# Finding the pressure that gives GaInSbAs (Cm) its target lattice parameter a

The question for GaInSbAs (Cm) is at which pressure its lattice parameter a reaches 14.419 Å, within 0.009 Å. We are answering it with SevenNet-l3i5 calculations in SevenNet. Only 0, 0.5, 1, 1.5 and 2 GPa are open to us as settings for the runs.

At 0 GPa, the starting point, the result is 14.514 Å.

Our current value is too high, and pressure usually shortens the lattice parameters. That tells us which side to search, so the next setting was 0.5 GPa, giving 14.464 Å.

From the last two points, a straight line hits the target at roughly 0.95 GPa. The closest setting on offer is 1 GPa, with a result of 14.418 Å.

With that inside the tolerance, we can stop. The search used three runs altogether.